Among 11 crystals that contain phosphorus, we search for one with a minimum direct gap of 5.63 eV within 0.20 eV, calculating each candidate separately with PBE in Quantum ESPRESSO. Earlier calculations give the following values of mean nearest-neighbour distance for the candidates.

\begin{tabular}{lr}
\hline
candidate & mean nearest-neighbour distance (Å) \\
\hline
Al4As3P (R3m) & 2.44 \\
Al5SbAs3P (Imm2) & 2.49 \\
GaPO4 (P3\_121) & 1.60 \\
LiPN2 (I-42d) & 1.76 \\
PH4F (P6\_3mc) & 1.50 \\
Al2Ga4As3P3 (P3m1) & 2.42 \\
K4Li2AsP (Amm2) & 2.90 \\
Al3InAs2P2 (Fmm2) & 2.44 \\
Ga3In2P5 (Cm) & 2.42 \\
AlGa3P4 (P-43m) & 2.38 \\
Al5Sb2P3 (R3m) & 2.44 \\
\hline
\end{tabular}

Earlier results for crystals that contain phosphorus show that those with a larger mean nearest-neighbour distance mostly have a smaller minimum direct gap. This guides the choice of the next candidate.

A first calculation on Al5Sb2P3 returns 0.53 eV. As the value falls short of the target, the next candidate should have a smaller mean nearest-neighbour distance. This is PH4F, at 1.50 Å, which gives 5.65 eV. Since this crystal meets the target, the search is complete after two runs.